Finding the pressure that gives MgAlGaSe4 (I-4) a chosen electronic permittivity

The question here is at which pressure the electronic permittivity of MgAlGaSe4 (I-4) reaches 6.72, within 0.03. We answer it with PBEsol calculations in the unnamed code. Keep in mind that runs are possible only at 0, 1, 2 and 4 GPa, and at no other setting.

Starting at 0 GPa, we get 6.22.

Since the first run sat at one end of the range and its value was already too low, there is only one direction left to go. So we move to 2 GPa, which gives 6.49.

A straight line through the last two runs reaches the target at about 3.7 GPa. The nearest setting we can use is 4 GPa, and it gives 6.74.

That is within the tolerance of the target, so the search ends here.